Problem: find the biaxial strain in the (001) plane for which the density of Cu2ZnSnS4 (I-4) equals 4.701 g/cm³ within a tolerance of 0.007 g/cm³. Calculations use PBEsol in GPAW. Consider only -1, 0, +1 and +2 %, since runs at any other setting are not possible here.

At 0 %, the calculation yields 4.678 g/cm³. With the value too low, the next setting is chosen on the side indicated by the fact that stretching a crystal usually lowers its density. This is -1 %, and the result is 4.713 g/cm³. The search ends without a setting that meets the target 4.701 g/cm³. The results for the neighbouring settings -1 % and 0 % bracket it, yet both lie outside the tolerance. Setting -1 % comes closest, with 4.713 g/cm³. By linear interpolation, the target would be reached at about -0.7 %.